The task is to find the biaxial strain in the (010) plane at which ZrTi2Pb3O9 (Pmm2) has a volume per atom of 13.376 Å³, to within 0.030 Å³. The calculations use LDA in VASP 6.6.1. Only the following settings are available for runs: 0, +1, +2 and +3 %.

Starting at +2 %, we find 13.219 Å³.

Our current result is too low. We know that stretching a crystal usually gives it more volume, and this tells us to move to +3 %. There the value is 13.388 Å³.

The value falls within the tolerance, so no further runs are needed. In all, the search took two runs.

Interpolated between the runs, the value would equal 13.376 Å³ at roughly +2.93 %.